# Volume per atom of CoW2Mo (Heusler) as a function of strain along [111] under uniaxial stress

The question addressed is at which strain along [111] under uniaxial stress the volume per atom of CoW2Mo (Heusler) comes to 14.29 Å³, within 0.01 Å³. It is answered with PBEsol calculations in VASP. Runs are possible only at the following settings: -0.8, 0, +0.8 and +1.6 %.

The search is started at 0 %, where 14.35 Å³ is obtained. Because stretching a crystal usually gives it more volume, and the value so far is too high, the search was moved to -0.8 %. A value of 14.30 Å³ was found. This is within the tolerance, and the search ends after two runs.